A survey of crystals that contain silicon in pursuit of a target effective hole mass

The task is to find, among 11 crystals that contain silicon, one whose effective hole mass equals 0.760 mₑ to within 0.080 mₑ. Candidates are calculated one after another with LDA, using VASP. The table below lists the candidates together with their band gap, as obtained in earlier calculations.

| candidate | structure | band gap (eV) |
|---|---|---|
| ZnSiN2 | P3m1 | 0.935 |
| Mn2SiO4 | I-42m | 0.790 |
| ScInSi2O7 | C2 | 3.693 |
| Hf3Si5C8 | P-4 | 0.388 |
| Si9Ge3N16 | P1 | 4.072 |
| La2Si3O9 | P6_3/m | 4.406 |
| Ba3TaGa3Si2O14 | P321 | 3.916 |
| Ti3Si5C8 | P-4 | 0.946 |
| SiGeS4 | I4_1/a | 0.951 |
| Mg2SiGeN4 | P2_1 | 3.649 |
| Ba4ZrHfSi4O16 | P4 | 4.282 |

For crystals that contain silicon, earlier work suggests a general tendency: where the band gap is larger, the effective hole mass is mostly larger as well. The search makes use of this. For Mg2SiGeN4, the first crystal examined, the result is 1.570 mₑ. The last result lies above the target, which points to a crystal with a smaller band gap. SiGeS4, at 0.951 eV, produces 0.909 mₑ. Too high, then. Moving to a smaller band gap leads to Mn2SiO4 (0.790 eV), for which the calculation returns 1.982 mₑ. Here the rule of thumb fails: Mn2SiO4 moves the result away from the target, showing that the band gap does not tell the whole story. The search carries on. Since the value is too high, the next candidate should have a smaller band gap. Hf3Si5C8, with 0.388 eV, gives 0.746 mₑ. With this value close to 0.760 mₑ, the search has found its crystal after four runs.